Determination of the pressure at which KLiI2O8 (R-3m) attains a target lattice parameter c

The aim was to find the pressure for which the lattice parameter c of KLiI2O8 (R-3m) equals 19.55 Å to within 0.09 Å. To this end, CHGNet 0.3.0 calculations were run with the chgnet package. Runs are available at 0, 2.5, 5 and 7.5 GPa only.

The search was started at 0 GPa. The result was 20.41 Å. A value that is too high has been obtained up to this point. Since pressure usually shortens the lattice parameters, the setting 2.5 GPa is selected next, and the result is 19.53 Å. The tolerance is met, and the search is concluded with two runs in total. The setting at which exactly 19.55 Å would be obtained is estimated by interpolation at about 2.44 GPa.